The question is which biaxial strain in the plane normal to [001] gives CuI (P-3m1) a pressure of -1.83 GPa, within 0.20 GPa. It is answered by calculations with r2SCAN+rVV10, carried out in the unnamed code. Calculations are available only at the following settings: -4.33, -3.94, -1.52, -0.26, +0.78 and +4.06 %.

The first run, at +0.78 %, gives -0.42 GPa. The next run uses +4.06 % and gives -1.83 GPa. This choice follows from the value so far being too high, since stretching a crystal lowers the pressure in it. This is within the tolerance, and the search ends after two runs.